One of 13 crystals of space group P-6m2 that contain platinum is wanted with an elastic constant C11 of 123.74 GPa, within 10.00 GPa. Candidates are calculated one at a time with PET-OMat-S, using UPET 0.3.1.

Earlier calculations already provide the volume per atom of each candidate, listed in the table below.

| candidate | volume per atom (Å³) |
|---|---|
| Co3Pt2Re3 | 13.64 |
| Ag4Pt3Ir | 16.27 |
| PtRu5 | 14.09 |
| Co2Pt2SiGe | 13.45 |
| CoCuPt2 | 13.78 |
| Al6CoPt | 15.33 |
| Co6NiPt | 11.51 |
| Zn3Pt3Sn2 | 17.30 |
| Sr2AgPtAs2 | 24.93 |
| TiAgPt2 | 16.22 |
| Mn6PtIr | 11.74 |
| Al6NiPt | 15.59 |
| AlInCu2Pt2 | 14.95 |

Earlier results for crystals of space group P-6m2 that contain platinum offer a useful guide: among them, a larger volume per atom mostly goes with a lower elastic constant C11. That pattern shapes the choice of which candidate to try.

For Ag4Pt3Ir, the first crystal tried, the result is 303.08 GPa.

Since the value is above the target, the search moves to a crystal with a larger volume per atom, namely Sr2AgPtAs2 (24.93 Å³), which gives 123.13 GPa.

This result is close enough to the target of 123.74 GPa, which makes this crystal the one sought.